Question: which biaxial strain in the (001) plane gives MgZnO2 (Cmmm) a strain normal to the plane of 1.5 %, within 0.1 %? It is answered by runs with PBE in VASP 6.6.1. Results can be obtained for -1.6, -0.8, +0.8 and +1.6 %, and for no other settings.

Starting at -0.8 %, the result is 0.8 %.

The value so far is too low. Since a crystal that is stretched in a plane usually gets thinner across it, the next setting is -1.6 %, which gives 1.5 %. Since this lies within the tolerance of the target value, no further runs are needed.